Using Quantum ESPRESSO 7.5 with PBE, we change the share of Ga replaced by Al for Ga3InO6 (R3) until its mean nearest-neighbour distance lies within 0.005 Å of 1.966 Å. The available settings are 0, 33.3, 66.7 and 100 %, and no others.

The first run, at 100 %, gives 1.912 Å. An extreme setting was tried first. Its result falls short of the target, which leaves settings on one side only. Next: 66.7 %, with 1.926 Å. The change helped but was not enough. At 33.3 %, further along, the result is 1.949 Å. From a straight line through the last two points, the target lies at about 9 %. At 0 %, the nearest available setting, the run gives 1.975 Å. The target 1.966 Å is bracketed by the neighbouring settings 0 % and 33.3 %, but neither result is close enough, so the search stops without a hit. 0 % is closest at 1.975 Å. Interpolating linearly yields about 12 %.

The following table gives every run described above, listed in the order of execution.

| share replaced (%) | mean nearest-neighbour distance (Å) |
|---|---|
| 100 | 1.912 |
| 66.7 | 1.926 |
| 33.3 | 1.949 |
| 0 | 1.975 |